The density of Sr2CaO3 (P-3m1) is to be brought to 4.516 g/cm³, within 0.010 g/cm³, by adjusting the biaxial strain in the (0001) plane. Each run is a rigid-ion Morse calculation in LAMMPS. The available runs are limited to the settings -2.4, -1.2, 0, +1.2 and +2.4 %.

The initial run is made at 0 % and gives 4.617 g/cm³. Given that stretching a crystal usually lowers its density, a value that is too high points towards +2.4 %. The run at that setting gives 4.511 g/cm³. The result meets the target within the tolerance, and the search stops here, after two runs.